We sought which of 14 films that contain aluminium has an ionisation energy of 7.990 eV, within 0.070 eV, calculating the ionisation energy one candidate at a time with PBEsol in GPAW. From earlier calculations, the band gap is available for all candidates. These values are listed below.

| candidate | crystal structure | film | band gap (eV) |
|---|---|---|---|
| Al3As2P(11-20) | P3m1 | 5.9 Å | 0.261 |
| Al3InBi3As(010) | Cm | 4.4 Å | 1.236 |
| TaAlO4(110) | I4_1md | 9.2 Å | 3.007 |
| Al2BSbAs2(100) | Imm2 | 3.9 Å | 1.542 |
| Al2GaAs3(100) | I-4m2 | 8.0 Å | 1.014 |
| AlB2N3(100) | I-4m2 | 6.8 Å | 1.390 |
| AlGaInAs3(010) | Imm2 | 6.2 Å | 0.161 |
| AlH3(11-20) | R-3c | 8.8 Å | 2.085 |
| AlGa2Sb2As(010) | Imm2 | 8.5 Å | 0.628 |
| AlAgO2(11-20) | R-3m | 7.2 Å | 1.441 |
| InAlN2(110) | P4/mmm | 8.8 Å | 0.543 |
| AlBAs2(11-20) | R3m | 3.7 Å | 1.459 |
| AlInSbAs(11-20) | R3m | 6.5 Å | 0.199 |
| AlBN2(100) | Pmn2_1 | 9.9 Å | 2.907 |

For films that contain aluminium, earlier results indicate that the ionisation energy is mostly higher where the band gap is larger. We use this to guide the choice.

The search starts with Al3As2P(11-20), which yields an ionisation energy of 5.441 eV. As the result is too low, TaAlO4(110) was taken next because of its larger band gap, 3.007 eV, and it gives 7.992 eV. As this value agrees with 7.990 eV within the tolerance, this is the crystal sought, and the search ends here.